Among 14 crystals of space group P4/mmm, we are looking for one with a Young's modulus of 421.35 GPa, within 20.00 GPa. We compute the Young's modulus for one crystal after another, using r2SCAN in VASP 6.6.1.

Each candidate's mean nearest-neighbour distance is already known from earlier calculations, and the table collects them:

```
candidate	mean nearest-neighbour distance (Å)
CsGeI2Br	3.115
Sc3AlN4	2.120
WTeO6	1.886
AgInTe2	2.984
Ba2TaAlO6	2.134
K4SeS	3.247
NbMoC2	2.211
KLaHf2O6	2.202
CuPd2Sn	2.773
MnFe	2.430
ThY	3.577
Sn3PbSe2S2	2.978
AgPt	2.766
HfTaGe2	2.649
```

We can use a trend from earlier results: among crystals of space group P4/mmm, when the mean nearest-neighbour distance goes up, the Young's modulus mostly goes down. So when the Young's modulus should be lower, we pick a candidate whose mean nearest-neighbour distance is larger.

We begin with K4SeS. The calculation gives 23.69 GPa.

This is below the target. The next crystal is Sc3AlN4, whose mean nearest-neighbour distance of 2.120 Å is smaller. It gives 405.43 GPa.

So this crystal is the one we wanted, and we are done.